Question: at which share of Y replaced by Hf does the mean nearest-neighbour distance of YB2 (P6/mmm) reach 2.16 Å, within 0.01 Å? Calculations with PBEsol in Quantum ESPRESSO are used to answer it. Runs are available only at 0, 33.3, 66.7 and 100 %.

A first calculation at 100 % returns 2.04 Å. The first run used the setting at one end of the range, and its value came out too low. Only settings on one side remain, so 66.7 % is next. It gives 2.06 Å. Right direction, but short of the target. Going on to 33.3 % gives 2.09 Å. Not far enough yet. At 0 %, one step further, the result is 2.16 Å. Since this is within tolerance, the search ends after four runs.